The aim was a volume per atom of 10.249 Å³ for Zr2HfTiO8 (Pmm2), with a tolerance of 0.020 Å³, reached by varying the pressure. All runs were done in GPAW at the LDA level. Runs were available for 0, 2.5, 5 and 10 GPa, and only for these.

Starting at 0 GPa, the calculation returned 10.371 Å³. 2.5 GPa was run next and gave 10.243 Å³. It lay on the side indicated by physics, since pressure lowers the volume per atom and the value so far had been too high. The search ended here, since the result was within the tolerance.